It is to be determined at which pressure the elastic constant C44 of GaCuO2 (R-3m) is 26.0 GPa, with a tolerance of 0.8 GPa. PBEsol calculations in VASP are used for this. The choice of setting is confined to 0, 5, 10, 15 and 20 GPa, as runs cannot be performed anywhere else.

A first run was made at 10 GPa, giving 22.7 GPa. The result is too low. Since one run does not show which way to go, a second run was made at 5 GPa, giving 26.4 GPa. The value is accepted, since it falls within the tolerance of the target. The search ends after two runs. By interpolation between the runs, a value of exactly 26.0 GPa is expected at about 5.54 GPa.